The question is which of 8 crystals of space group P4/mmm has an effective hole mass of 2.934 mₑ, within 0.060 mₑ. The effective hole mass is calculated with r2SCAN in VASP, one candidate at a time.

The table below lists the candidates together with their band gap, taken from earlier calculations.

| candidate | band gap (eV) |
|---|---|
| CaMgSe2 | 1.92 |
| YScN2 | 0.44 |
| SrMgO2 | 2.55 |
| LuBi2ClO4 | 1.77 |
| Al5InN6 | 2.91 |
| Cs2BaV4O12 | 3.08 |
| YBi2ClO4 | 1.84 |
| Ba3TiSn2O9 | 2.15 |

In earlier results for crystals of space group P4/mmm, the band gap and the effective hole mass mostly rise together, and this relation guided which candidate came next.

1. For SrMgO2, the first crystal calculated, the effective hole mass is 1.069 mₑ.
2. Too low a value calls for a larger band gap, so Cs2BaV4O12, with 3.08 eV, follows and gives 2.932 mₑ.

Its result meets the target of 2.934 mₑ within the tolerance, which identifies it as the crystal sought.